## Searching crystals that contain aluminium for a specified minimum direct gap

This search looks for a crystal with a minimum direct gap of 2.879 eV, within 0.100 eV, among 13 crystals that contain aluminium. Each candidate is calculated separately with r2SCAN as implemented in GPAW. Structural relaxation preceded the calculations and was carried out with PBE. The following table lists the mean atomic mass, already known, for each candidate.

| candidate | structure | mean atomic mass (u) |
|---|---|---|
| AlGa3AsP3 | Cm | 50.50 |
| AlGa2InO6 | P-3m1 | 37.72 |
| Al2InN3 | Cmc2_1 | 35.13 |
| AlGa2InP4 | Cm | 50.64 |
| AlP | wurtzite | 28.98 |
| Al2GaBN4 | Pm | 23.82 |
| AlIn3O6 | Cm | 46.74 |
| HfAl2PbO6 | P-3m1 | 53.56 |
| AlGa3P4 | P3m1 | 45.01 |
| Al2GaP3 | Cm | 36.10 |
| AlGaO3 | R3c | 28.94 |
| Al4GaAs5 | Imm2 | 55.23 |
| Al2GaAs3 | Imm2 | 58.08 |

For crystals that contain aluminium, earlier results indicate that the minimum direct gap is mostly smaller where the mean atomic mass is higher. This trend is used to select the next candidate.

The first calculation, for Al2GaAs3, gives 1.724 eV. The result is too low. The next candidate therefore has a lower mean atomic mass: AlGa3P4, at 45.01 u, which gives 1.838 eV. This is below the target, so a crystal with a lower mean atomic mass is taken next: Al2InN3, with a mean atomic mass of 35.13 u. It gives 2.633 eV. Joining the two latest results by a straight line gives a mean atomic mass of roughly 32.07 u for the target. Among those left, AlP, with 28.98 u, lies nearest. Its result is 2.852 eV. The value is within the tolerance of the target, so this is the crystal that was looked for, and four runs were needed.